We search 12 crystals of space group Fm-3m for one with a maximum zone-centre phonon frequency without LO shift of 491.5 cm⁻¹ (to within 20.0 cm⁻¹), calculating candidates one by one with PET-MAD-S 1.6+D3(BJ) in UPET. The table below lists the mean nearest-neighbour distance for every candidate, taken from earlier calculations.

| candidate | mean nearest-neighbour distance (Å) |
|---|---|
| Na2TaNbS6 | 2.598 |
| Ba2TaBiO6 | 2.225 |
| Rb2PtI6 | 2.969 |
| Cs2SnF6 | 2.254 |
| Ba2TiPbO6 | 2.176 |
| K2TaNbS6 | 2.612 |
| V2CdO6 | 1.932 |
| Ba2YNbO6 | 2.213 |
| Ca2ZrSnO6 | 2.186 |
| Rb2TaNbS6 | 2.624 |
| Cs2PdCl6 | 2.616 |
| Cs2GeF6 | 2.112 |

For crystals of space group Fm-3m, earlier results suggest that the maximum zone-centre phonon frequency without LO shift is mostly lower where the mean nearest-neighbour distance is larger, and the search follows this trend.

Ba2TaBiO6 comes first, and its maximum zone-centre phonon frequency without LO shift is 792.1 cm⁻¹. The value is above the target. The next candidate should have a larger mean nearest-neighbour distance. K2TaNbS6 has 2.612 Å, and it gives 477.9 cm⁻¹. With this result the crystal meets the target of 491.5 cm⁻¹, and we stop after two runs.